The task is to find the pressure at which WMoN (R3m) has a mean nearest-neighbour distance of 2.1312 Å, to within 0.0005 Å. The answer is sought through AM05 calculations in SIESTA. Calculations are available at the following settings only: 0, 1.5, 3, 4.5 and 6 GPa.

The first calculation, at 0 GPa, yields 2.1422 Å. The value so far is too high. Since pressure usually brings the atoms closer together, the next setting is 3 GPa, which gives 2.1368 Å. A straight line through the last two runs reaches the target at about 6.1 GPa. The nearest available setting, 6 GPa, gives 2.1315 Å. That result lies within the tolerance, and the search is complete.